The aim was to find which of 10 crystals that contain magnesium had an effective electron mass of 0.50 mₑ, within 0.02 mₑ. The effective electron mass was calculated for one candidate at a time with PBEsol in GPAW. For each candidate, the band gap from earlier calculations is given here.

```
candidate,band gap (eV)
MgSc2SnO6 (P-6m2),1.311
MgCd4Hg3Se4S4 (P3m1),0.313
Mg2AlAgSe4 (I-42m),1.728
MgZnF4 (I4_1md),4.561
Mg4TeSe2S (Pmm2),1.728
Mg4Zn2CdHgS8 (Cm),1.589
Mg3CdSe3S (R3m),2.024
MgZn2CdSe2S2 (Cm),1.561
CaMgPb2P4 (I-4),0.512
Mg3ZnSi2O8 (R-3m),3.613
```

In earlier results for crystals that contain magnesium, those with a larger band gap mostly also had a larger effective electron mass, and this trend guided the search. CaMgPb2P4 was taken as the first candidate. Its effective electron mass was 0.11 mₑ. To raise the value, a larger band gap was needed. Mg3ZnSi2O8, with a band gap of 3.613 eV, came next and gave 0.35 mₑ. This was too low, so a crystal with a larger band gap came next: MgZnF4, with a band gap of 4.561 eV. It gave 0.49 mₑ. With this, the crystal matching 0.50 mₑ had been found, after three runs.